The density of HfO2 (Pca2_1) should come to 10.84 g/cm³ (tolerance 0.03 g/cm³). The biaxial strain in the (001) plane is varied, and each setting is calculated with PBEsol in VASP. Calculations are limited to -2, -1, 0, +1 and +2 %.

Run 1, at 0 %, yields 10.70 g/cm³. So far the value is too low. Known from physics: stretching a crystal usually lowers its density. Next run uses -1 % and gives 10.85 g/cm³. That is within the tolerance of the target, so the search stops here.